We look among 11 sheets that contain bromine for one with a work function of 4.98 eV, within 0.06 eV. Each candidate is calculated separately with PBE+D3(BJ) in VASP 6.6.1.

The table below lists the mean nearest-neighbour distance for each candidate, taken from earlier calculations.

```
candidate,form,mean nearest-neighbour distance (Å)
TiPBr,2 layers,2.4757
ZrHfAs2Br2,2 layers,2.6743
LaBr2,2 layers,3.0354
Nb3Br8,single layer,2.6253
GaCBr,single layer,2.0742
VBrO,single layer,2.1370
LaNdBr4,single layer,3.1392
TiBrO,single layer,2.1794
TiBr3,single layer,2.5444
YCBr,single layer,2.1760
ZrTiAs2Br2,2 layers,2.5868
```

Earlier results for sheets that contain bromine show that those with a larger mean nearest-neighbour distance mostly have a smaller work function. We use this to decide which candidate to try next.

We start with ZrHfAs2Br2 and obtain 4.85 eV. The result is below target, so ZrTiAs2Br2, with a smaller mean nearest-neighbour distance of 2.5868 Å, is next. It gives 4.88 eV. A linear estimate from the last two points suggests a mean nearest-neighbour distance near 2.2951 Å. The closest remaining candidate is TiBrO, at 2.1794 Å, which gives 4.77 eV. Here the trend breaks down: TiBrO ends up further from the target. We keep in mind that the mean nearest-neighbour distance is only a rough guide and continue. As the value falls short of the target, the next candidate is chosen with a smaller mean nearest-neighbour distance. This is GaCBr (2.0742 Å), which yields 5.50 eV. Fitting a straight line to the last two results points to a mean nearest-neighbour distance of about 2.1491 Å. The nearest candidate left is VBrO with 2.1370 Å, and we find 4.93 eV. This is the crystal that meets the target of 4.98 eV, so the search is complete.